Adjusting biaxial strain in the (0001) plane to reach a given mean nearest-neighbour distance in Lu2O3 (P-3m1)

The biaxial strain in the (0001) plane that brings the mean nearest-neighbour distance of Lu2O3 (P-3m1) to 2.2203 Å ± 0.0020 Å is sought, using PBE+D3 in SIESTA. Only the following settings are available for runs: -1.5, -0.75, 0, +0.75 and +1.5 %.

Run 1 is at 0 %: 2.2309 Å. The value is too high. Since stretching a crystal usually moves its atoms apart, the next run uses -1.5 %, which gives 2.2109 Å. A linear estimate from the last two runs puts the target at about -0.80 %. The run at -0.75 %, the closest setting, gives 2.2208 Å. The target is met within the tolerance, which ends the search.

The table below lists all runs described above, in the order in which they were made.

```
strain (%)  mean nearest-neighbour distance (Å)
0                                        2.2309
-1.5                                     2.2109
-0.75                                    2.2208
```